### Adjusting share of P replaced by Sb to reach a chosen lattice parameter a in Al3As2P (Imm2)

The aim of this search is to find the share of P replaced by Sb at which the lattice parameter a of Al3As2P (Imm2) reaches 6.870 Å, within 0.010 Å. Each setting is checked by a calculation with PET-MAD-S 1.6 in UPET 0.3.1. Runs are possible only at the following settings: 0, 25, 50, 75 and 100 %.

A first calculation at 50 % yields 7.013 Å. The value lies above the target. Since one run alone does not reveal the direction, a second run is made at 0 %, which gives 6.872 Å. The value is close enough to the target, and the workflow ends the search at this point.